Suppose we need Sr2ZrRuO6 (I4/m) with a density of 5.820 g/cm³, within 0.020 g/cm³. Which biaxial strain in the (001) plane achieves this? Calculations with PBEsol in the unnamed plane-wave code will tell. Calculations are available only at the following settings: 0, +1.2, +2.4 and +3.6 %.

Starting at +3.6 %, the calculation yields 5.711 g/cm³. Recall that stretching a crystal usually lowers its density. The value so far being too low, the next run takes +1.2 %, and the result is 5.918 g/cm³. The linear estimate from the last two runs is about +2.3 %. Taking the nearest setting, +2.4 %, we find 5.814 g/cm³. We have reached the target of 5.820 g/cm³ within the tolerance, so we stop.

Each run described so far appears in the following table, in order of execution.

```
strain (%)	density (g/cm³)
3.6	5.711
1.2	5.918
2.4	5.814
```